We look for the strain along [100] under uniaxial stress that brings the density of states near the Fermi level of Ti2NbWO8 (Immm) to 0.546 states/eV per atom (tolerance 0.005 states/eV per atom), calculating with vdW-DF-cx in SIESTA 5.4.2. The available settings are 0, +1.5, +3 and +4.5 %, and no others.

The first run, at 0 %, gives 0.513 states/eV per atom. Too low on the first run, at the edge of the range. Only one direction is left to search. With +3 %, the result is 0.580 states/eV per atom. The linear estimate from the last two runs is about +1.5 %. The closest available setting is +1.5 %, and it gives 0.544 states/eV per atom. That matches 0.546 states/eV per atom within the tolerance, so no more runs are needed.